Screening crystals that contain thallium by volume per atom

The task: find, among 12 crystals that contain thallium, a crystal whose volume per atom is 17.03 Å³, within 0.60 Å³. Each candidate gets its own PBE calculation in VASP. For each candidate, the table gives the known mean atomic mass.

```
candidate    structure  mean atomic mass (u)
Li4TlCo           Fmmm                 48.51
ZnTl2SnS4         C2/m                 90.14
TlFe3Se3        P6_3/m                 86.98
NbTlC2          P6_3mc                 80.33
AlTl3           P4/mmm                160.03
InTl              R-3m                159.60
K3Mn2Tl           Cmce                 71.92
Li2AlTl        Heusler                 61.31
CsTlPb2F6           R3                 86.57
YTlPdO4           I4mm                 66.24
Y3ZnTlAs2P2       Cmm2                 83.14
Mg2CrTl5B2      P4/mbm                114.41
```

The choice follows a trend seen in earlier results for crystals that contain thallium. Those with a higher mean atomic mass mostly have a larger volume per atom.

1. For CsTlPb2F6, our first candidate, the volume per atom is 22.53 Å³.
2. The value is too high. Next comes Li2AlTl, whose mean atomic mass of 61.31 u is lower, and it gives 18.24 Å³.
3. A straight line through the last two results puts the target at a mean atomic mass of about 54.19 u. Of the candidates left, Li4TlCo comes nearest (48.51 u), and it gives 17.02 Å³.

The result lies within the tolerance of the target, which makes this the crystal we seek.